Using MACE-MPA-0 in MACE 0.3.16, we look for the share of Ta replaced by Nb at which NaLiTa2O6 (R3) reaches a lattice parameter a of 5.4037 Å, allowing 0.0008 Å either way. The available settings are 0, 25, 50, 75 and 100 %, and no others can be run.

At 75 %, the first calculation gives 5.4078 Å.

The value is too high, but one run does not show the direction. We try 50 % next and get 5.4040 Å.

This is close enough to the target of 5.4037 Å, which ends the search after two runs.